Tuning the mean nearest-neighbour distance of AlGa2InS6 (R3) by biaxial strain in the (0001) plane

To find the biaxial strain in the (0001) plane at which AlGa2InS6 (R3) had a mean nearest-neighbour distance of 2.4270 Å, within 0.0020 Å, a series of PBEsol calculations was run in GPAW. The calculations were restricted to the settings -1.2, 0, +1.2 and +2.4 %, and no other values were accessible.

The first run, at 0 %, gave 2.4118 Å. Because stretching a crystal usually moves its atoms apart, and the value obtained so far was too low, the appropriate next setting was +1.2 %. It gave 2.4278 Å. This was within the tolerance, and the search ended there.